Question: at which pressure does the Fermi velocity of Nb (bcc) reach 5.729 ×10⁵ m/s, within 0.010 ×10⁵ m/s? Calculations with LDA (VWN) in FLEUR are used to answer it. The geometries had been relaxed with PBEsol before the present calculations. The settings at which a run can be performed are 0, 2, 4, 6 and 8 GPa, and no intermediate values are available.

The search starts at 0 GPa, which gives 5.605 ×10⁵ m/s.

The first run used the outermost setting and gave a value that is too low. Only settings on one side remain, so the next run uses 4 GPa. It gives 5.708 ×10⁵ m/s.

The direction was right, the step too short. A run at 6 GPa gives 5.757 ×10⁵ m/s.

Neither 4 GPa nor 6 GPa reaches the tolerance, although the target of 5.729 ×10⁵ m/s lies between their results and the two settings are neighbours. The search therefore ends without a match. Closest: 4 GPa, with 5.708 ×10⁵ m/s. By linear interpolation, the target would be reached at about 4.9 GPa.

The table below lists all runs described above in the order in which they were carried out.

| pressure (GPa) | mean Fermi velocity (×10⁵ m/s) |
|---|---|
| 0 | 5.605 |
| 4 | 5.708 |
| 6 | 5.757 |